# The strain along [1-100] under uniaxial stress at which Ga3InSe2S2 (P3m1) attains a prescribed mean nearest-neighbour distance

The question is at which strain along [1-100] under uniaxial stress the mean nearest-neighbour distance of Ga3InSe2S2 (P3m1) reaches 2.4596 Å, within 0.0010 Å. It is answered by calculations with MACE-MPA-0+D3(BJ) in MACE. At settings other than -3, -1.5, 0, +1.5 and +3 %, no runs could be done.

The first run, at 0 %, gives 2.4545 Å.

The current result is too low, and stretching a crystal usually moves its atoms apart. This fixes the side on which the next setting is chosen. At +3 % the calculation gives 2.4595 Å.

This result is close enough to the target of 2.4596 Å, so the search stops here, after two runs in total.